Which of 8 crystals that contain nitrogen has a minimum direct gap of 4.7 eV, to within 0.3 eV? We calculate the minimum direct gap for one candidate at a time, using r2SCAN in the unnamed code. Earlier calculations give the shortest interatomic distance of each candidate, as listed in the table below.

```
candidate          shortest distance (Å)
YN (rock salt)                      2.45
Li3N (P6/mmm)                       1.93
AlN (zinc blende)                   1.89
AlN (wurtzite)                      1.89
BN (zinc blende)                    1.56
GaN (wurtzite)                      1.95
Cu3N (Pm-3m)                        1.89
BN (wurtzite)                       1.56
```

Earlier results for crystals that contain nitrogen show that shortest interatomic distance and minimum direct gap mostly move in opposite directions, so that a larger shortest interatomic distance tends to go with a smaller value of minimum direct gap. We use this to guide the choice among the candidates.

For BN (wurtzite), our first candidate, the result is 9.0 eV.

We are above the target and therefore move to a larger shortest interatomic distance. For AlN (wurtzite), at 1.89 Å, we find 4.9 eV.

This crystal is therefore the one we were looking for.